Matching a set formation energy within a group of crystals of four elements

Which of 11 crystals of four elements has a formation energy of -0.471 eV/atom, within 0.100 eV/atom? We calculate the formation energy for one candidate at a time. Each run uses PBEsol in Quantum ESPRESSO. The table below lists the mean nearest-neighbour distance of each candidate from earlier calculations.

```
candidate	structure	mean nearest-neighbour distance (Å)
KLaZr2O6	Fm-3m	2.2303
MnFeNi3Pd3	P4mm	2.5135
Cu2HgSiSe4	I-4	2.3796
YAl2InN4	C2/m	2.1203
AlGaCO	P3m1	1.9165
Al4CdCuO8	F-43m	1.9387
Sr2ZrHfO6	Pmna	2.1602
Ca2ZrTiO6	P4mm	1.9919
ZrTi2CoSi4	Pmm2	2.4439
Li4YNbN4	P2/m	2.0377
ZnCd2SeS2	Imm2	2.4099
```

Earlier data on crystals of four elements help here. In these, the formation energy is mostly higher where the mean nearest-neighbour distance is larger. This tells us which candidate to try.

The first calculation is for KLaZr2O6. It gives -3.174 eV/atom. This is too low. So we pick a crystal with a larger mean nearest-neighbour distance: MnFeNi3Pd3, with 2.5135 Å. It gives -0.105 eV/atom. By a straight line through the last two results, we need a mean nearest-neighbour distance of about 2.4797 Å. ZrTi2CoSi4 has 2.4439 Å, the nearest value left. Its result is -0.528 eV/atom. This is the crystal we were looking for. The search stops here.